Finding the biaxial strain in the (001) plane that gives Cu4HN (P-43m) the wanted volume per atom

The question is simple to state: what biaxial strain in the (001) plane gives Cu4HN (P-43m) a volume per atom of 10.57 Å³, to within 0.01 Å³? Calculations with PBEsol in VASP provide the answer. For this question, I am limited to -2.4, -1.2, 0, +1.2 and +2.4 %.

At 0 % the calculation gives 10.61 Å³. My result is too high at this point. Since stretching a crystal usually gives it more volume, the next setting should be -2.4 %. It gives 10.54 Å³.

If I draw a straight line through the last two results, it meets the target near -1.4 %. I run the closest available setting, -1.2 %, and obtain 10.58 Å³. This is within the tolerance, so the search ends here.